Goal: which of 16 crystals that contain thallium has a band gap of 8.2 eV, within 0.3 eV? Band gap calculated one candidate at a time, with GLLB-SC in GPAW 26.7.0. Note on geometry. Relaxed earlier with PBEsol, a different method.

Candidates and their mean atomic mass, known in advance:

| candidate | mean atomic mass (u) |
|---|---|
| TlBiBr4 (Cmmm) | 122 |
| InTlTe2 (I4/mcm) | 144 |
| TlPbI2Br (Pmmm) | 149 |
| Tl3AsSe2S (Cm) | 125 |
| YTlS2 (R-3m) | 89 |
| TlBiI4 (Cmmm) | 153 |
| NaTlO2 (R-3m) | 65 |
| TlPF6 (R-3m) | 44 |
| TlCl (Cmcm) | 120 |
| YTlTe2 (R-3m) | 137 |
| Tl2SiF6 (Fm-3m) | 61 |
| ScTlSe2 (R-3m) | 102 |
| Tl2SnSe3 (P-1) | 127 |
| Rb2TlSbCl6 (Fm-3m) | 71 |
| Rb2ScTlCl6 (Fm-3m) | 63 |
| YTlSe2 (R-3m) | 113 |

For crystals that contain thallium, a higher mean atomic mass mostly goes with a smaller band gap. That is from earlier results. We use it to pick the next candidate.

First calculation, TlPF6: 9.5 eV. Over target, so higher mean atomic mass next. Candidate Tl2SiF6, mean atomic mass 61 u. Result: 8.1 eV. This crystal is the one we wanted. Search done after two runs.